Finding the pressure at which CuAgO (Cmme) reaches a target volume per atom

The task is set for CuAgO (Cmme). At which pressure does its volume per atom come to 12.3 Å³, within 0.1 Å³? Calculations with PET-OMAD-S in UPET 0.3.1 are used to answer this. No settings other than 0, 2.5, 5 and 10 GPa can be used for the runs.

At 0 GPa, a first value of 14.8 Å³ is obtained. The present value is too high. The side to search is set by a known relation: pressure lowers the volume per atom. Accordingly 5 GPa is used. It yields 13.1 Å³. The last step went the right way, but not far enough. So 10 GPa is tried, further on. It gives 12.4 Å³. With this, the tolerance is met after three runs. No further runs are made.